Finding the share of Mo replaced by Nb that gives MoN (NiAs type) a wanted mean nearest-neighbour distance

At what share of Mo replaced by Nb does MoN (NiAs type) have a mean nearest-neighbour distance of 2.1745 Å, to within 0.0030 Å? I find out with calculations in the unnamed code, using HSE06. Calculations can be done at 0, 33.3, 50, 83.3 and 100 % and at no other settings.

I start at 83.3 % and obtain 2.2036 Å. This lies too high, but from one point I cannot tell which way the setting should move. A second run at 100 % gives 2.2195 Å. On a straight line through the last two runs the target lies at about 53 %, so I go to 50 %, the nearest setting on offer. It gives 2.1827 Å. The linear estimate through the last two points is 39 %. Taking the nearest available setting, 33.3 %, I obtain 2.1743 Å. This result lies close enough to 2.1745 Å, and the search ends after four runs.